This entry searches 10 crystals of space group R3 that contain oxygen for one with a shear modulus of 87.94 GPa, allowing 3.00 GPa. I calculate candidates in turn with r2SCAN, using the unnamed plane-wave code.

Earlier calculations provide the volume per atom for all candidates, listed here.

```
candidate   volume per atom (Å³)
MgZnSi2O6                  8.866
LaScFeBiO6                12.932
MgZnGe2O6                  9.784
GdGa3O6                   10.713
LuSc2AlO6                 11.284
HfZn2SiO6                  9.952
MgZnSn2O6                 11.346
Sc3InO6                   11.952
Mg2Zn3CdO6                12.443
La4Y2O9                   15.486
```

For crystals of space group R3 that contain oxygen, those whose volume per atom is larger have mostly had a shear modulus that is lower, according to earlier results. That guides which candidate comes next.

The calculation for GdGa3O6, the first candidate, gives 73.97 GPa.

That is too low, so the next candidate should have a smaller volume per atom: MgZnGe2O6, with 9.784 Å³. It gives 88.56 GPa.

The target is met by MgZnGe2O6, with 88.56 GPa, after two runs in all.